Using PBEsol in GPAW, we search for the thickness of a film with (110) faces that gives HgS (zinc blende) a mean nearest-neighbour distance of 2.4945 Å, within a tolerance of 0.0020 Å. Calculations can be done at 4.2, 8.3, 12.5 and 16.6 Å and at no other settings.

Our first calculation is at 4.2 Å, and it gives 2.4642 Å.

We started at the edge of the range and landed too low. From here the search can only go one way, so we try 8.3 Å. This gives 2.4856 Å.

The direction was right, but we are not there yet. At 12.5 Å, further on, we get 2.4955 Å.

This lands close enough to 2.4945 Å, and we stop.